## Finding a target effective hole mass among crystals of four elements

Using PBE+SOC in GPAW, I compute the effective hole mass of one candidate after another among 9 crystals of four elements until one is at 0.219 mₑ to within 0.050 mₑ. All geometries come from an earlier relaxation with PBEsol.

I collected the band gap of the candidates from earlier calculations:

| candidate | band gap (eV) |
|---|---|
| Al4SbAs2P (P-42m) | 0.5 |
| TaAg3Te2Se2 (Cmm2) | 1.2 |
| AlGa2BN4 (P-42m) | 3.0 |
| LaAlInN3 (P3m1) | 0.6 |
| Li3TaTe2Se2 (Cmm2) | 1.9 |
| ScAlGa2N4 (P-42m) | 2.6 |
| AlGaInN3 (P3m1) | 1.5 |
| TaAu3Te2Se2 (Cmm2) | 0.7 |
| GaInAsP (P-4m2) | 0.4 |

For crystals of four elements, earlier results suggest that when the band gap is larger, the effective hole mass is mostly larger as well. That guides my next pick.

The first candidate is TaAu3Te2Se2, and its effective hole mass comes out as 0.286 mₑ. To bring the value down I chose LaAlInN3, whose band gap of 0.6 eV is smaller. Its result is 0.673 mₑ. The result for LaAlInN3 moved away from the target, against the rule of thumb, so the band gap is not all that counts. To bring the value down I chose GaInAsP, whose band gap of 0.4 eV is smaller. Its result is 0.079 mₑ. Linear estimate: band gap about 0.4 eV. Nearest remaining: Al4SbAs2P, 0.5 eV. Result: 0.219 mₑ. Close enough to 0.219 mₑ. This is the one.